**Matching a prescribed mean nearest-neighbour distance within crystals that contain niobium**

Calculations with MACE-MPA-0 in MACE 0.3.16, carried out for one candidate at a time, are used to find which of 11 crystals that contain niobium has a mean nearest-neighbour distance of 2.170 Å within 0.030 Å. Already known for all candidates is the mean atomic mass, shown in the table below.

| candidate | mean atomic mass (u) |
|---|---|
| KScNb2O6 (Amm2) | 36.59 |
| ZrNbCrN3 (I4mm) | 46.36 |
| Sr2NbAlO6 (I4/m) | 39.11 |
| TaNbV2Si4 (Pmmm) | 61.01 |
| TaNb3O8 (C2/m) | 48.97 |
| TaNb2AlW4 (P4/mmm) | 141.14 |
| Na2NbSbO6 (R-3) | 35.66 |
| TiNbMo2N4 (Pmmm) | 48.59 |
| LiNbSO (Pmm2) | 36.98 |
| NbW2 (Fmmm) | 153.53 |
| Ta2NbV2C5 (Immm) | 61.67 |

The choice of candidates rests on a trend seen in earlier results for crystals that contain niobium, where a higher mean atomic mass mostly comes with a larger mean nearest-neighbour distance.

Calculated first, Na2NbSbO6 has a mean nearest-neighbour distance of 2.075 Å.

Since the result is too low, TaNb3O8 is chosen next for its higher mean atomic mass (48.97 u). Its calculation yields 2.021 Å.

The calculation for TaNb3O8 contradicts the rule of thumb, moving the result away from the target. Other factors besides the mean atomic mass play a role, and the search continues. As the result falls short of the target, the next candidate has a higher mean atomic mass. This is Ta2NbV2C5, at 61.67 u, which gives 2.155 Å.

This crystal thus meets the target of 2.170 Å within the tolerance and ends the search after three runs.